### Selecting a crystal with a target maximum zone-centre phonon frequency without LO shift from crystals that contain indium

This section seeks, among 11 crystals that contain indium, a crystal whose maximum zone-centre phonon frequency without LO shift equals 462.8 cm⁻¹ to within 20.0 cm⁻¹, with each candidate calculated in turn using SevenNet-0 as implemented in SevenNet.

As a starting point, the table below collects the mean nearest-neighbour distance of each candidate, as obtained in earlier calculations.

```
candidate	structure	mean nearest-neighbour distance (Å)
InAgSn2O6	I-42m	2.14
InCuAu	P6_3/mmc	2.72
YGa6InN8	C2/m	2.09
ScInSi2O7	C2	1.73
In2CO	P3m1	2.20
GaInBAs3	P3m1	2.34
InP	zinc blende	2.58
TaInO4	P-4m2	2.05
GaIn7N8	Pmm2	2.13
In3TlAs4	P3m1	2.68
In4Pt	Im-3m	2.75
```

The choice of candidates is guided by earlier results for crystals that contain indium, in which the maximum zone-centre phonon frequency without LO shift is mostly lower where the mean nearest-neighbour distance is larger.

The first crystal calculated is InP, which gives 273.5 cm⁻¹. With the value too low, the next choice is GaInBAs3, which has a smaller mean nearest-neighbour distance of 2.34 Å and gives 457.1 cm⁻¹. This crystal is therefore the one that was sought, and the search ends here.